Question: at which biaxial strain in the (110) plane does the mean nearest-neighbour distance of MgO (rock salt) reach 2.109 Å, within 0.001 Å? Calculations with PBE in Quantum ESPRESSO 7.5 are used to answer it. The settings at which a run can be performed are -0.8, 0, +0.8 and +1.6 %, and no intermediate values are available.

At 0 %, the first calculation yields 2.127 Å.

So far the result is too high. It is known that stretching a crystal usually moves its atoms apart. The next setting is therefore -0.8 %, and it yields 2.110 Å.

This is within the tolerance of the target, and the search stops after two runs.